Which of 15 crystals that contain chlorine has a minimum direct gap of 5.71 eV within 0.20 eV? Candidates are calculated one at a time with rSCAN in VASP. Before these calculations, all structures had been relaxed with r2SCAN.

The mean atomic mass of each candidate is already known and is listed below.

```
candidate	structure	mean atomic mass (u)
Rb2AgSbCl6	Fm-3m	61.3
InCl	Cmcm	75.1
K2SnCl6	P4/mnc	45.5
Rb2CuSbCl6	Fm-3m	56.9
Cs2PdCl6	Fm-3m	65.0
Rb2NaSbCl6	Fm-3m	52.8
CaCl2	Pnnm	37.0
CsClO3	Pnma	43.3
SrCaPCl	P4/mmm	48.5
K3BiCl6	Fm-3m	53.9
CdCl2	Pnnm	61.1
KCl	rock salt	37.3
Cs2NaYCl6	Fm-3m	59.0
Tl3BiCl6	Fm-3m	103.5
Cs3BiCl6	Fm-3m	82.0
```

The choice of candidate follows a trend seen in earlier results for crystals that contain chlorine. There, a higher mean atomic mass mostly comes with a smaller minimum direct gap. Starting with SrCaPCl, the calculated minimum direct gap is 0.41 eV. To raise the value, a crystal with a lower mean atomic mass is taken: CaCl2, at 37.0 u. Its result is 6.02 eV. From a straight line through the two latest results, the target corresponds to a mean atomic mass of about 37.6 u. The next candidate is KCl, at 37.3 u, with a result of 5.77 eV. The target of 5.71 eV is met by this crystal, and the search stops here.